**Which pressure gives WGe2 (I4/mmm) the volume per atom we want**

Goal: find the pressure at which the volume per atom of WGe2 (I4/mmm) is 14.61 Å³, give or take 0.02 Å³. The calculations are done with PBEsol in GPAW. Only a fixed set of settings is available for runs, namely 0, 1.5, 3 and 4.5 GPa.

The first run, at 3 GPa, gives 14.71 Å³.

Running 4.5 GPa next gives 14.61 Å³. The choice of side comes from the fact that pressure lowers the volume per atom, and the value before it was too high.

The target of 14.61 Å³ is met within the tolerance, and the search ends here.